We look for a crystal with a shear modulus of 32.50 GPa, give or take 2.00 GPa, among 14 crystals that contain indium. The shear modulus is computed for one candidate after another, with SevenNet-0 in SevenNet 0.13.0. Below is the formation energy of each candidate, as found in earlier calculations.

\begin{tabular}{lrr}
\hline
candidate & structure & formation energy (eV/atom) \\
\hline
InBi2 & P6/mmm & 0.01 \\
ScIn3O6 & R-3 & -2.07 \\
In2Ni3Pd & I4mm & -0.12 \\
Sc2AlInO6 & P-6m2 & -2.85 \\
Y3InP2N2 & P4/mmm & -0.96 \\
Al3GaIn2N6 & Cm & -0.74 \\
AlIn3O6 & R3 & -1.91 \\
In6IrSi2O8 & Fm-3m & -1.62 \\
MgZnIn4O8 & F-43m & -1.73 \\
Al2Ga3InP6 & P3m1 & -0.45 \\
Al3InBP5 & Cm & -0.38 \\
In6AsP5 & P3m1 & -0.21 \\
Sc2Al3InCu3O12 & Cm & -2.21 \\
GaIn2Sb2As & P3m1 & -0.15 \\
\hline
\end{tabular}

In earlier results for crystals that contain indium, the ones whose formation energy is higher mostly have a shear modulus that is lower, so the formation energy is a useful guide here. To start, we calculate GaIn2Sb2As and get 13.22 GPa. Too low a value calls for a lower formation energy. The candidate Al3GaIn2N6, with -0.74 eV/atom, is calculated next and gives 84.19 GPa. A linear estimate based on the last two results gives a formation energy of roughly -0.31 eV/atom. Among those left, Al3InBP5 is closest at -0.38 eV/atom. Its result is 33.31 GPa. That fits the target of 32.50 GPa, so this crystal is the answer.